At which biaxial strain in the (10-10) plane does the density of GaN (wurtzite) come to 5.86 g/cm³, within 0.01 g/cm³? This is found out here by a series of calculations with HSE06, carried out in VASP 6.6.1. The choice of settings is limited, since a run can be set up only at 0, +1, +2 and +3 %.

At 0 %, the first run gives 6.11 g/cm³. The result obtained so far is too high. This can be corrected by using the fact that stretching a crystal usually lowers its density. On that basis +2 % is chosen, giving 5.94 g/cm³. By a linear estimate through the last two points, about +2.9 % would be needed. The run is therefore made at +3 %, the nearest available setting, and gives 5.86 g/cm³. This is within the tolerance, so the search is complete.